We search 10 crystals that contain aluminium for one with a longitudinal speed of sound of 3.828 km/s, within 0.100 km/s, and calculate the longitudinal speed of sound with PBE in VASP for one candidate at a time. The following table collects the mean nearest-neighbour distance of the candidates from earlier calculations.

| candidate | structure | mean nearest-neighbour distance (Å) |
|---|---|---|
| Al4Sb2AsP | Cm | 2.50 |
| Lu2AlGaO6 | R3 | 1.98 |
| AlAsO3 | R3m | 1.85 |
| AlB3N4 | P-43m | 1.65 |
| AlInAs2 | P3m1 | 2.53 |
| K2NaAlAs2 | Ibam | 2.89 |
| Al3AsN2 | P3m1 | 2.00 |
| Al5As3P2 | R3m | 2.42 |
| TiTaAl5Co | P4/mmm | 2.69 |
| AlAgSeS | Cc | 2.38 |

The search relies on earlier results for crystals that contain aluminium, in which a larger mean nearest-neighbour distance mostly comes with a lower longitudinal speed of sound. The search begins with AlB3N4. Its longitudinal speed of sound is 13.568 km/s. The result is too high, so we move to a crystal with a larger mean nearest-neighbour distance: K2NaAlAs2, with 2.89 Å. It gives 3.856 km/s. This is the crystal in question, and the search ends after two runs.